To find out which biaxial strain in the (0001) plane gives GaIn3O6 (R3) a volume per atom of 11.65 Å³, within 0.02 Å³, we carry out a series of PET-OMAD-S calculations in UPET 0.3.1. Calculations are available only at the following settings: -3, -2, -1 and 0 %.

A first calculation at 0 % yields 11.94 Å³. The value so far is too high. Since stretching a crystal usually gives it more volume, the next setting to try is -1 %, which gives 11.84 Å³. The last two runs, joined by a straight line, suggest about -2.9 %. We therefore try -3 %, the nearest available setting, which gives 11.61 Å³. The target lies between the results at -3 % and -1 %, so we try -2 %, which lies between them. It gives 11.72 Å³. Neither -3 % nor -2 % gives a result within the tolerance, although the target of 11.65 Å³ lies between their results. Since they are neighbouring settings, there is nothing left to try. We report -3 % as the closest, with 11.61 Å³, and note that a straight line between the two results reaches the target near -2.6 %.